# Setting the biaxial strain in the (001) plane to match a wanted density for Si2SnO6 (C222)

We want to find the biaxial strain in the (001) plane at which Si2SnO6 (C222) has a density of 3.088 g/cm³, give or take 0.005 g/cm³. The runs use PBEsol in VASP 6.6.1. The settings available for a run are -2.4, -1.2, 0, +1.2 and +2.4 %, and nothing in between.

To begin, we calculate at 0 %. The result is 3.073 g/cm³. The current result is too low. It is known that stretching a crystal usually lowers its density, so the search continues with -1.2 %. This gives 3.100 g/cm³. Neither -1.2 % nor 0 % gives a result within the tolerance, although the target 3.088 g/cm³ lies between them and no setting sits in between. We report -1.2 % as the closest, with 3.100 g/cm³. Drawing a straight line between the two results suggests the target would be reached near -0.7 %.